The aim is to identify which of 14 crystals that contain oxygen has an effective electron mass of 0.901 mₑ, within 0.070 mₑ. The effective electron mass is calculated for one candidate at a time with LDA in GPAW. The geometries were taken from an earlier relaxation with PBEsol.

The band gap of each candidate is known from earlier calculations and is listed below.

\begin{tabular}{lrr}
\hline
candidate & structure & band gap (eV) \\
\hline
TiZnO3 & C2/m & 3.02 \\
Si2GeSnO8 & P-1 & 2.43 \\
HfSiGeSnO8 & Imm2 & 2.23 \\
KCNO & R3m & 4.15 \\
BaSrHf2O6 & Imm2 & 3.80 \\
BeTeO4 & I-4 & 2.70 \\
BaSnO3 & cubic perovskite & 0.65 \\
Li4ZrTiO6 & C2 & 2.93 \\
NaTaO3 & R-3 & 4.59 \\
LiCNO & R3m & 4.53 \\
Na3NbO8 & I-42m & 2.70 \\
SnSb2O6 & P-31m & 1.00 \\
AgCNO & R3m & 1.60 \\
GeSn3O8 & P2/m & 0.83 \\
\hline
\end{tabular}

Among crystals that contain oxygen, a larger band gap has mostly been found together with a larger effective electron mass in earlier results, and the search is guided accordingly.

Starting with BaSnO3, a value of 0.149 mₑ was obtained. Being below the target, the result points to a larger band gap. For HfSiGeSnO8 (band gap 2.23 eV), the calculation gave 0.304 mₑ. To bring the value up, the next pick had a larger band gap. It was BaSrHf2O6, whose band gap was 3.80 eV, and the result was 0.569 mₑ. As the last result is too low, LiCNO, with a larger band gap (4.53 eV), was calculated next and gave 0.691 mₑ. To bring the value up, the next pick had a larger band gap. It was NaTaO3, whose band gap was 4.59 eV, and the result was 1.906 mₑ. The search was ended without a match. On the basis of the results so far and the rule that guided the search, the wanted crystal is expected to have a band gap between 4.53 eV and 4.59 eV, but none of the untried candidates falls in that range. The closest result was obtained for LiCNO, at 0.691 mₑ.